# Looking among crystals that contain arsenic for a given longitudinal speed of sound

We want to find, among 13 crystals that contain arsenic, a crystal whose longitudinal speed of sound is 3.447 km/s, allowing 0.100 km/s. The longitudinal speed of sound is calculated for one candidate after another with PET-OMat-S in UPET 0.3.1.

For every candidate we already have the mean atomic mass, and the table gives it.

| candidate | structure | mean atomic mass (u) |
|---|---|---|
| Cd2Ge2BiAs2P | C2 | 95.0 |
| AlGa4As5 | I-4 | 68.0 |
| MnAs2O6 | P-31m | 33.4 |
| Mn3Pd3AsP2 | P-6 | 69.0 |
| Ga3In2As5 | C2 | 81.3 |
| AlFeAsN | P3m1 | 42.9 |
| Ba4MgZnAs4 | I222 | 93.9 |
| Ag2As2PBr | Pmn2_1 | 79.4 |
| Al3Ga3AsN5 | Cm | 36.3 |
| AlGa5As4P2 | P1 | 61.4 |
| In5Sb4As | R3m | 113.6 |
| GaIn4Sb2As3 | Cm | 99.7 |
| In4As3P | P3m1 | 89.4 |

In earlier results for crystals that contain arsenic, the mean atomic mass and the longitudinal speed of sound mostly move in opposite directions: a higher mean atomic mass tends to come with a lower longitudinal speed of sound. This informs which candidate we take.

First we calculate AlFeAsN and obtain 4.804 km/s. The result exceeds the target. Next comes Mn3Pd3AsP2, with a higher mean atomic mass of 69.0 u, and it gives 4.065 km/s. Treating the last two results as lying on a straight line, we expect the target near a mean atomic mass of 90.8 u. We take In4As3P, whose mean atomic mass of 89.4 u is closest, and get 4.054 km/s. Too high. The next candidate, GaIn4Sb2As3, has a higher mean atomic mass of 99.7 u and gives 3.779 km/s. A straight line through the last two results puts the target at a mean atomic mass of about 112.1 u. Of the remaining candidates, In5Sb4As comes nearest (113.6 u), and it gives 3.425 km/s. This crystal satisfies the requirement, and we can stop after five runs.